Out of 14 crystals of space group Pmmn, which one has a formation energy of -1.13 eV/atom, within 0.10 eV/atom? We calculate formation energy one candidate at a time with LDA in VASP. For each candidate, the volume per atom is already known from earlier calculations, as shown in the table.

| candidate | volume per atom (Å³) |
|---|---|
| ZrTiSi4 | 14.91 |
| Ti3AlCu2 | 14.08 |
| ZrTiO4 | 10.10 |
| Ti2CN | 9.40 |
| ZrHfO4 | 10.67 |
| ZrNbO4 | 10.41 |
| ScInN2 | 11.60 |
| ZrGeO4 | 10.23 |
| CoRh | 11.81 |
| InBi | 28.20 |
| ScAlN2 | 9.60 |
| Ti3Cu2Ag | 14.22 |
| Cu3Sn | 13.41 |
| Ta2O5 | 13.60 |

In crystals of space group Pmmn, the trend from earlier results is that the formation energy is mostly higher where the volume per atom is larger. We'll let that guide the choice. We start with ScAlN2, and its formation energy comes out at -1.89 eV/atom. Since the result is below the target, we pick CoRh with its larger volume per atom of 11.81 Å³. That gives 0.08 eV/atom. A linear estimate from the last two runs points to a volume per atom of around 10.45 Å³. So next is ZrNbO4, at 10.41 Å³, and the result is -3.33 eV/atom. From a straight line through the last two results, the target sits at about 11.31 Å³ in volume per atom. Nearest of the remaining candidates is ScInN2 (11.60 Å³), which gives -1.14 eV/atom. That matches the target of -1.13 eV/atom within the tolerance, so this crystal is the one we wanted.